## Finding a crystal with a given effective hole mass among crystals that contain magnesium

There are 8 crystals that contain magnesium to choose from. The aim is an effective hole mass of 0.354 mₑ, within 0.030 mₑ. Candidates are calculated one after the other with r2SCAN in VASP 6.6.1.

Each candidate's minimum direct gap is available from earlier calculations. These values appear in the table that follows.

```
candidate,structure,minimum direct gap (eV)
Mg3Zn2O5,R-3m,3.639
Mg7Te5SeS,Cm,2.717
Mg2TiGeO6,C2/m,2.838
Mg3Zn2Cd3S8,Pm,2.427
MgAg2SiTe4,I-4,1.304
LaLuMgO4,I4mm,3.466
Mg2HgSe2S,Cmc2_1,2.041
MgZn2N2,P-3m1,0.715
```

Earlier results for crystals that contain magnesium show a pattern. Those with a larger minimum direct gap mostly have a larger effective hole mass. This guides the choice of candidates.

The search starts with Mg3Zn2O5, which gives 1.128 mₑ. The value is too high. A smaller minimum direct gap is called for, so Mg3Zn2Cd3S8 comes next (2.427 eV). The result is 0.586 mₑ. On a linear estimate, the target corresponds to a minimum direct gap of about 1.908 eV. The nearest remaining candidate is Mg2HgSe2S, with a minimum direct gap of 2.041 eV. It yields 0.512 mₑ. A straight line through the two latest results suggests a minimum direct gap of about 1.217 eV. Since MgAg2SiTe4 lies nearest, at 1.304 eV, it is calculated next. The value is 0.355 mₑ. With this result the target is met. The search ends here.